For WMoSe4 (P-6m2), we need the biaxial strain in the (0001) plane at which its effective hole mass comes to 0.783 mₑ within 0.009 mₑ. We find it with GFN1-xTB runs in tblite. Any run has to use one of -1.6, -0.8, 0, +0.8 and +1.6 %.

We start at 0 % and obtain 0.675 mₑ. That is too low, and one run does not show which way to go, so a second run follows at +0.8 %. It gives 0.640 mₑ.

A straight line through the last two runs reaches the target at about −2.47 %. The nearest available setting is −1.6 %, which gives 0.785 mₑ. The target of 0.783 mₑ is thus met within the tolerance after three runs.